Matching a required minimum direct gap within a set of crystals that contain gallium

Which of 14 crystals that contain gallium has a minimum direct gap of 1.3 eV, within 0.1 eV? Candidates were calculated one at a time using PBE in VASP. Before these calculations, all structures were relaxed with PBEsol. Known values of the mean atomic mass for the candidates are tabulated below.

```
candidate           mean atomic mass (u)
AlGa2In3As3P3 (Cm)                    69
Al2GaBN4 (Pm)                         24
GaAgTe2 (I-42d)                      108
AlGa4As3P2 (R3m)                      59
Ga3AlAs4 (P3m1)                       67
AlGaCdS4 (I-4)                        48
Sc2AlGaN4 (P4/mmm)                    30
ScGaInN3 (P3m1)                       45
Al3Ga2InAs6 (Pm)                      65
AlGa4InAs2P4 (Cm)                     58
GaCuC2O6 (R-3)                        25
AlGa3Sb4 (R3m)                        90
Ga2CdS4 (spinel)                      54
GaInS3 (Cc)                           56
```

Earlier results for crystals that contain gallium showed that those with a higher mean atomic mass mostly had a smaller minimum direct gap. This trend was used to choose the next candidate. The search started with Al3Ga2InAs6, which gave 0.8 eV. Too low. The next candidate, Ga2CdS4, had a lower mean atomic mass (54 u) and gave 1.7 eV. By linear estimate, the target corresponded to a mean atomic mass of about 59 u. AlGa4As3P2 was the closest remaining match at 59 u and gave 0.9 eV. The value was below the target. GaInS3 followed, with a lower mean atomic mass of 56 u, and yielded 1.3 eV. The result met the target of 1.3 eV within the tolerance, so this was the crystal being sought.